Which pressure gives NaLiNbO2 (P3m1) a lattice parameter c of 8.53 Å within 0.04 Å? Runs with MACE-MPA-0 in MACE answer this. Only the settings 0, 2.5, 5, 7.5 and 10 GPa are available for runs.

At 5 GPa: 8.43 Å. Current value: too low. Because pressure usually shortens the lattice parameters, the search moves to 2.5 GPa and obtains 8.53 Å. That matches 8.53 Å within tolerance, and the search stops here, after two runs.